At which biaxial strain in the (001) plane does the longitudinal speed of sound of GaAs (zinc blende) come to 4.926 km/s, within 0.010 km/s? Calculations with PBEsol in Quantum ESPRESSO 7.5 answer this. Results are available for -1.2, 0, +1.2 and +2.4 %, and nowhere in between.

First, at 0 %: 4.890 km/s. One run cannot show the direction, and this one came out too low. The next run, at +2.4 %, gives 4.742 km/s. The wrong way, then. A run on the opposite side, at -1.2 %, gives 4.952 km/s. The search ends without a match. Results for the neighbouring settings -1.2 % and 0 % enclose the target of 4.926 km/s, yet both fall outside the tolerance. Of the two, -1.2 % comes closest, at 4.952 km/s. Linear interpolation places the target at about -0.7 %.

Below is a record of each run described so far, listed in the order in which it was carried out.

| strain (%) | longitudinal speed of sound (km/s) |
|---|---|
| 0 | 4.890 |
| 2.4 | 4.742 |
| -1.2 | 4.952 |